## Screening crystals of three elements for a wanted value of band gap

The task is to pick from 13 crystals of three elements one whose band gap is 9.50 eV, to within 0.20 eV. I run CAM-B3LYP calculations in VASP for one candidate after another. I did not relax the structures again, as this had been done beforehand with HSE06. Known in advance is the mean atomic mass of each candidate, as follows.

| candidate | structure | mean atomic mass (u) |
|---|---|---|
| Si5SnN8 | Pm | 27 |
| SiSn5N8 | Pm | 52 |
| GaAgTe2 | I-42d | 108 |
| MgSiAs2 | I-42d | 51 |
| Si3Sn3N8 | Pm | 39 |
| SiGeO4 | I-4 | 27 |
| TiGeO4 | I-4 | 31 |
| LaAlO3 | R-3c | 43 |
| ScAgO2 | R-3m | 46 |
| CaTiO3 | I4/mcm | 27 |
| GeCO4 | I-4 | 25 |
| GeSnO4 | I-4 | 43 |
| ZnSnO3 | Amm2 | 46 |

I choose using a trend from earlier results for crystals of three elements: where the mean atomic mass is higher, the band gap is mostly smaller. I begin with GeCO4 and get a band gap of 10.13 eV. The value is too high, so the next candidate is TiGeO4, with a higher mean atomic mass of 31 u. It yields 9.45 eV. This crystal meets the requirement, and the search ends.